The task is to pick from 8 crystals that contain bismuth the one whose effective electron mass is 0.383 mₑ, to within 0.010 mₑ. Each candidate in turn is calculated with GLLB-SC, using GPAW. All crystal structures had been relaxed with r2SCAN before these calculations. The band gap of every candidate is known from earlier calculations. The table lists them.

| candidate | band gap (eV) |
|---|---|
| Ba2BiSbO6 (Fm-3m) | 3.186 |
| TlBiSe2 (R-3m) | 0.795 |
| Bi2Cl5F (I4/mmm) | 2.679 |
| TlBiS2 (R-3m) | 1.267 |
| Tl3BiSe3 (R3m) | 1.982 |
| Bi4SeS3I4 (Pm) | 3.068 |
| NaBiF6 (R-3) | 6.256 |
| Bi2Se3 (Pnma) | 1.938 |

Earlier results for crystals that contain bismuth link the two properties: a larger band gap usually means a larger effective electron mass. We use this to choose.

The first calculation, for TlBiSe2, gives an effective electron mass of 0.155 mₑ. Since the value is too low, the next candidate has a larger band gap. That is Tl3BiSe3, with 1.982 eV. Its result is 0.515 mₑ. Assuming a straight line through the last two results, the target lies at a band gap of about 1.547 eV. We pick TlBiS2, whose band gap of 1.267 eV is closest, and get 0.220 mₑ. A linear estimate from the last two points gives a band gap of about 1.662 eV. Of those left, Bi2Se3 comes nearest, with 1.938 eV. It gives 0.326 mₑ. The search ends without a match. By the results so far and the search rule, the wanted crystal should have a band gap between 1.938 eV and 1.982 eV. No untried candidate lies in that range. The closest result was Bi2Se3's, at 0.326 mₑ.